# How the strain along [010] under uniaxial stress is chosen to give ZrPtS4 (P2/m) a wanted minimum direct gap

A value of the strain along [010] under uniaxial stress is looked for at which the minimum direct gap of ZrPtS4 (P2/m) lies within 0.007 eV of 0.681 eV. The calculations are done in VASP with PBE+D3(BJ). The choice of settings is limited, since a run can be set up only at -4.5, -3, -1.5 and 0 %.

The search is started at 0 %, where 0.829 eV is obtained.

The first run was made at an end of the range, and the value obtained was too high. Only the settings on one side therefore remain, so -3 % is tried next. It gives 0.750 eV.

From the last two runs, a straight line gives about -5.6 % for the target. The closest available setting, -4.5 %, is chosen, and 0.679 eV is found.

This is within the tolerance, so the search is complete.